**Finding the strain along [110] under uniaxial stress that gives NbAs (I4_1md) the wanted volume per atom**

The goal is a volume per atom of 17.74 Å³ for NbAs (I4_1md), within 0.01 Å³. We change the strain along [110] under uniaxial stress and calculate the volume per atom with PET-OMat-S, using UPET 0.3.1. Pick the setting from this list: -2.25, -1.5, -0.75 and 0 %. Other values cannot be run.

At 0 %, the first run gives 17.87 Å³.

The current value is too high. Because stretching a crystal usually gives it more volume, the next setting is -1.5 %. This run gives 17.74 Å³.

This lies within the tolerance. The search took two runs.